## Searching crystals with the antifluorite structure for a set shear modulus

Among 12 crystals with the antifluorite structure, the aim was a shear modulus of 44 GPa to within 1 GPa. Each candidate was calculated in turn with PET-OMat-S in UPET. Each candidate's volume per atom, taken from earlier calculations, is given in the table.

\begin{tabular}{lr}
\hline
candidate & volume per atom (Å³) \\
\hline
Rb2S & 40.1 \\
Al2Co & 15.1 \\
Mg2Si & 21.5 \\
Pd2Si & 15.6 \\
In2Ir & 22.1 \\
In2Au & 24.5 \\
Li2S & 15.4 \\
K2S & 34.7 \\
Na2S & 23.6 \\
Cs2S & 46.5 \\
Al2Cu & 16.0 \\
In2Ni & 20.2 \\
\hline
\end{tabular}

The choice was guided by earlier results for crystals with the antifluorite structure: a larger volume per atom mostly went with a lower shear modulus.

The first candidate was In2Ni, with a shear modulus of 30 GPa.

The value fell short of the target, so we moved to a smaller volume per atom and took Al2Co (15.1 Å³), which gave 44 GPa.

This crystal was the one sought, which ended the search.